For TaVN2 (P3m1), the pressure is varied until the mean nearest-neighbour distance comes to 1.9090 Å within 0.0005 Å, with each run calculated by PBE in CP2K 2026.2. At present, the calculations can be carried out at 0, 1.5, 3 and 4.5 GPa only.

Starting at 0 GPa, the calculation gives 1.9125 Å. Our value at this stage is too high, and pressure usually brings the atoms closer together. The next setting is therefore 3 GPa, with a result of 1.9051 Å. Next, 1.5 GPa is chosen as the setting nearest to 1.4 GPa, where a straight line through the last two runs meets the target. It gives 1.9087 Å. Here the result falls within the tolerance around the target 1.9090 Å, and the search ends.